# Tuning the density of MgZnCdTe3 (P3m1) by biaxial strain in the (0001) plane

I want to know at what biaxial strain in the (0001) plane the density of MgZnCdTe3 (P3m1) comes to 4.807 g/cm³, within 0.005 g/cm³, and I determine this from SevenNet-l3i5 calculations run in SevenNet 0.13.0. Runs are available only at -0.5, 0, +0.5 and +1 %.

My first setting was +1 %, which gives 4.778 g/cm³. Status: the value is too low. From physics, stretching a crystal usually lowers its density. I therefore ran +0.5 % next, which returned 4.808 g/cm³. That meets the target within tolerance. I ended the search after two runs.